**Searching films with (10-10) faces for a target ionisation energy**

One at a time, 11 films with (10-10) faces are calculated with PBE in PySCF until one reaches an ionisation energy of 2.35 eV, within 0.05 eV. The geometries used here were relaxed with PBEsol in an earlier step.

From earlier calculations, the candidates have the following band gaps:

| candidate | crystal structure | film | band gap (eV) |
|---|---|---|---|
| Zn3TeSe2(10-10) | – | 10 Å, Te at the surface | 1.22 |
| Sn3Te2Se(10-10) | P-3m1 | 7.6 Å | 0.37 |
| CdTe(10-10) | – | 12 Å, Te at the surface | 1.41 |
| Cd3Te2Se(10-10) | – | 12 Å, Se at the surface | 1.29 |
| BP(10-10) | wurtzite | 8.3 Å | 0.76 |
| GaP(10-10) | wurtzite | 10.0 Å | 1.46 |
| Cd3Te2S(10-10) | – | 12 Å, S at the surface | 1.15 |
| AlN(10-10) | wurtzite | 8.1 Å | 2.68 |
| ZnSe(10-10) | – | 10 Å, Se at the surface | 1.83 |
| GaSb(10-10) | – | 11 Å, Sb at the surface | 0.42 |
| K2HgAs(10-10) | P6_3/mmc | 9.0 Å | 0.19 |

Among films with (10-10) faces, earlier results link a larger band gap to a higher ionisation energy in most cases. The search uses this.

1. The search starts with ZnSe(10-10), which gives 5.54 eV.
2. Too high, so the search moves to a smaller band gap and takes K2HgAs(10-10) (0.19 eV), which yields 2.34 eV.

The search ends here. This crystal meets the target of 2.35 eV.